Using PBEsol in VASP, we look for the biaxial strain in the (001) plane at which BaAg2GeS4 (I-42m) has a density of 4.96 g/cm³, give or take 0.01 g/cm³. The available settings are 0, +1, +2 and +3 %. Calculations at any other setting cannot be requested.

At 0 %, the first calculation gives 5.06 g/cm³. So far the result is too high, and stretching a crystal usually lowers its density. The search therefore moves to +2 %, on the side that corrects this, and obtains 5.00 g/cm³. Fitting a straight line to the last two runs places the target at about +3.3 %. We take +3 %, the nearest available setting, which yields 4.96 g/cm³. The result is within the tolerance, which ends the search.